### Mean nearest-neighbour distance of Si3SnO8 (Immm) as a function of strain along [100] under uniaxial stress

We want the strain along [100] under uniaxial stress at which Si3SnO8 (Immm) has a mean nearest-neighbour distance of 1.8040 Å, with a tolerance of 0.0009 Å. Each run is a PBEsol calculation in VASP. Runs can be done at -2.25, -1.5, -0.75 and 0 %, and at no other setting.

Starting at -1.5 %, the calculation gives 1.7925 Å. At this point the result is too low. It is known that stretching a crystal usually moves its atoms apart. Applying this, the next setting is -0.75 %, and the run gives 1.7984 Å. A straight line through the last two runs reaches the target at about -0.04 %. The nearest available setting is 0 %, and it gives 1.8044 Å. This result is within the tolerance, and the search ends after three runs.